## Looking through crystals that contain magnesium for a set value of refractive index at 589 nm with excitons

The question: which of 10 crystals that contain magnesium has a refractive index at 589 nm with excitons of 1.81, within 0.01? We calculate the refractive index at 589 nm with excitons with HSE06+BSE in VASP, one candidate at a time. The geometries come from an earlier relaxation with r2SCAN. Each candidate's mean atomic mass is known in advance, and the table lists it.

| candidate | structure | mean atomic mass (u) |
|---|---|---|
| MgIn2O4 | spinel | 45.4 |
| Mg2SeS | I-42d | 39.9 |
| MgCdO2 | Pmmn | 42.2 |
| Mg2TiSnO6 | R3 | 31.1 |
| Mg3Cd2O5 | Immm | 37.8 |
| MgZn3O4 | Pmmm | 35.6 |
| Mg2PN3 | Cmc2_1 | 20.3 |
| SrMgC4 | Cmmm | 26.7 |
| Mg2SeS | R-3m | 39.9 |
| MgO | NiAs type | 20.2 |

Earlier results give a guide for crystals that contain magnesium: when the mean atomic mass is higher, the refractive index at 589 nm with excitons is mostly higher as well. The first candidate is Mg3Cd2O5, and its refractive index at 589 nm with excitons comes out as 2.10. Since the result is above the target, we pick SrMgC4, with a lower mean atomic mass of 26.7 u. Result: 2.00. Above the target, so we choose MgO, whose mean atomic mass of 20.2 u is lower, and obtain 1.80. This crystal meets the target, and we stop after three runs.